At which pressure does NiRuGe2 (Pmn2_1) have a lattice parameter a of 3.0470 Å? A deviation of up to 0.0060 Å is accepted. The search uses PBEsol calculations run in VASP. Only the settings 0, 5, 10 and 15 GPa are available for runs.

At 15 GPa, the first run gives 3.0322 Å. The current value is too low. It is known that pressure usually shortens the lattice parameters. The next setting is chosen on that basis. The run uses 5 GPa. It gives 3.0996 Å.

The results at 5 GPa and 15 GPa enclose the target. So 10 GPa, which lies between them, is tried next. It gives 3.0639 Å. The search ends without a match. The target, 3.0470 Å, falls between the results for 10 GPa and 15 GPa. These two settings are adjacent. Neither lies within the tolerance. The best result is 3.0322 Å, obtained with 15 GPa. Interpolating linearly gives about 12.7 GPa.